## Selecting among crystals that contain hafnium by density

We look for a crystal with a density of 11.1 g/cm³, within 0.2 g/cm³, among 16 crystals that contain hafnium. Candidates are calculated one at a time with MACE-MPA-0, using MACE.

For each candidate, the mean atomic mass is already known and is given in the following table.

\begin{tabular}{lrr}
\hline
candidate & structure & mean atomic mass (u) \\
\hline
NaScHfTiO6 & F-43m & 39 \\
Hf4P3C & Pmmm & 102 \\
HfTiZnPd & P4mm & 100 \\
HfTiVMoO8 & P2 & 42 \\
Sr2ZrHfO6 & Amm2 & 54 \\
Sr2ZrHfO6 & I4/m & 54 \\
Zr2Hf2SnO10 & R-3m & 55 \\
HfRuP & P-62m & 104 \\
Hf4Cu3SnO12 & Im-3 & 61 \\
HfSiGeSnO8 & I-4m2 & 44 \\
Sr2ZrHfO6 & P4/mbm & 54 \\
Sr3Hf2TaO9 & P4/mmm & 63 \\
Hf2InTlO6 & Amm2 & 77 \\
ZrHfGe2O8 & C2/m & 45 \\
HfSeO & half-Heusler & 91 \\
Hf3Nb3C5 & Cm & 79 \\
\hline
\end{tabular}

Earlier results for crystals that contain hafnium show that those with a higher mean atomic mass mostly have a higher density. This guides the choice of candidates.

1. The first candidate is HfRuP, and its density comes out at 11.5 g/cm³.
2. Since the value is too high, the next choice is HfTiZnPd, with a lower mean atomic mass of 100 u. The result is 9.7 g/cm³.
3. From the last two results, a straight line reaches the target at a mean atomic mass of roughly 103 u. The remaining candidate closest to this is Hf4P3C, at 102 u, and it gives 10.4 g/cm³.

Summary of the search: no match was found. The mean atomic mass of the wanted crystal is expected to lie between 102 u and 104 u, based on the values obtained so far and the selection rule. The untried candidates all fall outside this range. The closest computed value is 11.5 g/cm³, for HfRuP.